For ZrHfCN (R3m), we search for the biaxial strain in the (0001) plane that gives a strain normal to the plane of 1.82 %, within 0.20 %. Each run uses SevenNet-l3i5 in SevenNet. We pick the answer from -3, -1.5, +1.5 and +3 %, because those are the only settings we can run.

We start at +3 % and get -2.20 %.
With the value too low, we turn to -1.5 %, because a crystal that is stretched in a plane usually gets thinner across it. This run gives 1.12 %.
The linear estimate from the last two runs points to about -2.4 %, so we run the nearest setting, -3 %, and get 2.26 %.
We find no setting that hits 1.82 %. The results for -3 % and -1.5 % sit on either side of it, both outside the tolerance. Of the two, -3 % is closer, with 2.26 %. A straight line through both results crosses 1.82 % near -2.4 %.